Which of 11 crystals of space group P6_3/mmc has a maximum atomic spin moment of 2.8 μB, within 0.2 μB? To answer this, the maximum atomic spin moment was calculated one candidate at a time using PBE+U in VASP.

For each of the candidates, the volume per atom had already been calculated previously, and the values are listed below.

```
candidate,volume per atom (Å³)
EuZnGe,24.4
Eu2RuRe3,19.3
Rb3Ni2F9,16.7
InFeCo2O5,12.4
Ba3VCr2O9,13.1
GaInNi2O5,11.9
Gd2OsRe3,18.8
Ba3MnRu2O9,14.2
K3Eu2AuAs2,34.1
Rb3MgNi2F9,14.6
EuAl9Pt,18.9
```

Previous results for crystals of space group P6_3/mmc reveal a tendency for a larger volume per atom to accompany a larger maximum atomic spin moment, and the candidates were chosen with this in mind.

The first candidate is Eu2RuRe3, whose maximum atomic spin moment comes out as 6.6 μB. This is too high, so the next candidate should have a smaller volume per atom: GaInNi2O5, with a volume per atom of 11.9 Å³, which gives 1.7 μB. A straight line through the last two results puts the target at a volume per atom of about 13.6 Å³. Of the remaining candidates, Ba3VCr2O9 comes closest with 13.1 Å³, and it gives 2.7 μB. Since this result lies within the tolerance, this crystal is the one being looked for, and the search was complete after three runs.